At which strain along [11-20] under uniaxial stress does the maximum zone-centre phonon frequency without LO shift of BN (P6_3/mmc) reach 1390.09 cm⁻¹, within 3.00 cm⁻¹? This was determined with rev-vdW-DF2 calculations in VASP. Only the settings -2.4, -1.6, -0.8 and 0 % were accessible in the calculations.

Starting at 0 %, the calculation yields 1345.61 cm⁻¹. The first run was made at one end of the available range, and its result was too low. Only settings on one side of it therefore remain, and the next run uses −0.8 %, which gives 1368.36 cm⁻¹. Joining the last two runs by a straight line gives an estimate of about −1.56 %, and the closest setting that can be used, −1.6 %, gives 1390.33 cm⁻¹. With this value inside the tolerance, the search is complete.